## Searching crystals of four elements for a given transverse speed of sound

The aim is to find, among 15 crystals of four elements, a crystal whose transverse speed of sound is 1.432 km/s to within 0.100 km/s. Candidates were calculated one after another using PET-OMat-S in UPET 0.3.1. For every candidate, the mean atomic mass is known beforehand and given below.

| candidate | structure | mean atomic mass (u) |
|---|---|---|
| In2B2AsP3 | Pm | 52 |
| Al2In4As5P | P1 | 77 |
| Co2Pt2SiGe | Pm | 101 |
| ZrHfAlPt | F-43m | 123 |
| Be4CdSe3S2 | I-4m2 | 45 |
| FeCoRuGe | P3m1 | 72 |
| Ga2InSbN2 | Imm2 | 67 |
| TiGa2InSb4 | Pmm2 | 99 |
| Al4SbAsP2 | I-4 | 46 |
| VCoPt2Si4 | Pm | 77 |
| InCuSeS | C2 | 72 |
| Sc4GaInN6 | Pmmm | 37 |
| Li2InBS4 | I-4 | 33 |
| Zr2Hf4C5N | Cm | 81 |
| Al3Ga3As2P4 | Pmm2 | 47 |

Among crystals of four elements, a higher mean atomic mass has in earlier results mostly gone together with a lower transverse speed of sound, and the search makes use of this. The search begins with Be4CdSe3S2, which gives 3.157 km/s. The value lies above the target. TiGa2InSb4, whose mean atomic mass is higher at 99 u, is therefore calculated next and gives 1.421 km/s. This is the crystal that was looked for, and the search concludes after two runs.